**A target bulk modulus among elemental crystals**

We search 13 elemental crystals for a bulk modulus of 97.62 GPa, within 9.00 GPa. Candidates are calculated one by one with PBEsol in ABINIT 10.8.3.

Earlier calculations give the mean nearest-neighbour distance of each candidate:

| candidate | structure | mean nearest-neighbour distance (Å) |
|---|---|---|
| Rb | bcc | 4.82 |
| Al | fcc | 2.84 |
| Pt | fcc | 2.77 |
| Al | hcp | 2.82 |
| Sb | Pm-3m | 3.06 |
| K | bcc | 4.52 |
| Co | fcc | 2.45 |
| Se | P3_221 | 2.44 |
| Sn | Pm-3m | 3.04 |
| Se | Pm-3m | 2.78 |
| Si | diamond | 2.35 |
| Si | R-3 | 2.36 |
| S | Pm-3m | 2.54 |

Among elemental crystals, those with a larger mean nearest-neighbour distance mostly have a lower bulk modulus, according to earlier results. The search follows this.

The first calculation, for Se (Pm-3m), gives a bulk modulus of 82.20 GPa. This lies below the target. We move to a smaller mean nearest-neighbour distance and pick S (2.54 Å). It gives 93.97 GPa. That matches the target of 97.62 GPa. The search ends here.